Biaxial strain in the (10-10) plane as a control on the volume per atom of MnTe (wurtzite)

At which biaxial strain in the (10-10) plane would the volume per atom of MnTe (wurtzite) come to 32.7 Å³, within 0.1 Å³? We answered this with SevenNet-0 runs in SevenNet. Runs were possible only at -1, 0, +1 and +2 %.

The search began at −1 %, with a result of 32.3 Å³.
0 % came next and gave 32.4 Å³. It was chosen because the value had been too low and stretching a crystal usually gives it more volume.
The last step went the right way but not far enough, so the next run was at +1 %. It gave 32.7 Å³.
This met the target: at +1 %, the result was 32.7 Å³, reached in three runs.